For Sc2AlGaO6 (P-6m2), the pressure giving a minimum direct gap of 6.43 eV (within 0.03 eV) is determined by a series of GLLB-SC runs in GPAW 26.7.0. Structures relaxed previously with LDA were used for these calculations. No settings other than 0, 4, 8, 12 and 16 GPa were considered in the runs.

At 16 GPa, the first run yields 6.75 eV. The first run was made at the extreme setting and gave a value that is too high, so only settings on one side remain. The next run, at 12 GPa, gives 6.60 eV.

A linear estimate from the last two runs places the target at about 7.5 GPa, so the nearest available setting, 8 GPa, is used. It gives 6.45 eV. The target is thus met within the tolerance after three runs.

All runs described above are listed below in the order in which they were made.

| pressure (GPa) | minimum direct gap (eV) |
|---|---|
| 16 | 6.75 |
| 12 | 6.60 |
| 8 | 6.45 |